### Finding a crystal with a given ionisation energy among films that contain tellurium

Among 8 films that contain tellurium, we look for one with an ionisation energy of 5.617 eV ± 0.030 eV. Candidates are calculated one by one with PBEsol+D3 in GPAW. Before these calculations, the structures were relaxed with r2SCAN. Each candidate's band gap is already available from earlier calculations, as shown here.

| candidate | crystal structure | film | band gap (eV) |
|---|---|---|---|
| MgCd2Te2Se(11-20) | P3m1 | 8.9 Å | 1.7 |
| HgZnTe2(11-20) | R3m | 11.1 Å | 0.9 |
| BeCd4Te3Se2(010) | Cm | 4.3 Å | 2.3 |
| Mg5Te3Se2(100) | C2/m | 18.3 Å | 1.2 |
| MgTe(10-10) | wurtzite | 7.9 Å | 2.5 |
| ZnHgTeSe(11-20) | R3m | 4.3 Å | 1.9 |
| Cs2TeCl6(111) | Fm-3m | 18.1 Å | 2.7 |
| ZnHgTeS(11-20) | P3m1 | 8.6 Å | 1.2 |

In earlier results on films that contain tellurium, the ionisation energy was mostly higher for those with a larger band gap. This trend guides the choice.

The first calculation, for ZnHgTeS(11-20), gives an ionisation energy of 5.578 eV. To raise the value, the next choice has a larger band gap: MgCd2Te2Se(11-20), with 1.7 eV, giving 5.566 eV. MgCd2Te2Se(11-20) goes against the rule of thumb, since its result lies further from the target. The band gap alone does not decide the outcome. To raise the value, the next choice has a larger band gap: ZnHgTeSe(11-20), with 1.9 eV, giving 5.418 eV. The rule of thumb fails for ZnHgTeSe(11-20), whose result is further from the target. Since the band gap does not tell the whole story, the search continues. To raise the value, the next choice has a larger band gap: BeCd4Te3Se2(010), with 2.3 eV, giving 5.636 eV. The result meets the target, so this crystal ends the search.